## Target volume per atom for Al2Ga3InN6 (Cm): search over strain along [010] under uniaxial stress

For Al2Ga3InN6 (Cm), the strain along [010] under uniaxial stress giving a volume per atom of 11.448 Å³ within 0.008 Å³ is located by calculations with PET-OMAD-S+D3(BJ) in UPET 0.3.1. Calculations are available only at the following settings: -1, 0, +1 and +2 %.

Run 1 is made at 0 % and gives 11.499 Å³. It is known that stretching a crystal usually gives it more volume. As the value was too high, the search moved to −1 %, and the result was 11.445 Å³. This meets the target within the tolerance. In total, two runs were needed. By interpolation between the runs, the value 11.448 Å³ corresponds to about −0.94 %.